## Candidates among crystals of space group P-43m for a required volume per atom

For 13 crystals of space group P-43m, the volume per atom is computed one by one with GFN1-xTB using tblite, until a value of 10.19 Å³ within 0.70 Å³ is found.

The candidates are listed below together with their known mean atomic mass.

\begin{tabular}{lr}
\hline
candidate & mean atomic mass (u) \\
\hline
In4SbP3 & 84.25 \\
AlB3N4 & 14.43 \\
Al3InP4 & 39.96 \\
Be4Se3S & 38.13 \\
Al4As3P & 45.46 \\
In3BP4 & 59.90 \\
Si5Sn3 & 62.07 \\
SiGe4Sn3 & 84.34 \\
Ge5Sn3 & 89.91 \\
B4P3N & 18.77 \\
InB3As4 & 55.87 \\
Ag4Br3Cl & 88.33 \\
Ge3C5 & 34.74 \\
\hline
\end{tabular}

The choice is guided by earlier results for crystals of space group P-43m, in which the volume per atom is mostly larger where the mean atomic mass is higher.

The first crystal calculated is Si5Sn3, with a volume per atom of 25.58 Å³. As the value lies above the target, AlB3N4 is selected, having a lower mean atomic mass of 14.43 u. It gives 7.24 Å³. A straight line through the last two results puts the target at a mean atomic mass of about 22.09 u. Of the candidates left, B4P3N comes nearest, at 18.77 u. It gives 10.34 Å³. The crystal looked for is thus identified, its result matching the target of 10.19 Å³.